# Setting the density of V2RuMo (Heusler) by pressure

The density of V2RuMo (Heusler) depends on the pressure. Target: 9.31 g/cm³, tolerance 0.01 g/cm³. Each run is a WC calculation in GPAW. The calculations cover 0, 1.5, 3, 4.5 and 6 GPa. No other settings are available.

Start at 0 GPa. Result: 9.11 g/cm³. The last result was too low. The next step follows because pressure raises the density. It is 3 GPa, which gives 9.22 g/cm³. The last two points, joined by a straight line, hit the target near 5.5 GPa. Next run: 6 GPa. Result: 9.32 g/cm³. This falls within the tolerance, and the search is done.